The aim of this part is to find the biaxial strain in the (111) plane at which the band gap of BP (zinc blende) reaches 1.083 eV, to within 0.020 eV, using WC calculations in FLEUR. For the structures, I used geometries that had been relaxed earlier with r2SCAN. Only the settings -3.6, -2.4, -1.2 and 0 % were available for the runs.

The first run, at 0 %, gives 1.154 eV.

Run one used an end setting and came out too high. That leaves settings on one side only. Next is -1.2 %, which gives 1.073 eV. That is within the tolerance, so this run concluded the search.